Calculations with PBEsol in VASP 6.6.1 were used to find at which strain along [100] under uniaxial stress the uniaxial stress of FeNiBi2 (Cmmm) came to 1.0 GPa, within 0.2 GPa. Only the settings -2.4, -1.2, +1.2 and +2.4 % were open to calculation.

At -1.2 %, the starting point, the result was -1.2 GPa. It was known that more stretching needs more tensile stress. As the value was too low, +2.4 % was chosen next, and it gave 2.1 GPa.

A linear estimate from the last two runs gave about +1.2 %, and the calculation was therefore made at +1.2 %, the nearest setting, yielding 1.1 GPa. The target of 1.0 GPa was thereby met within the tolerance, and the search ended after three runs.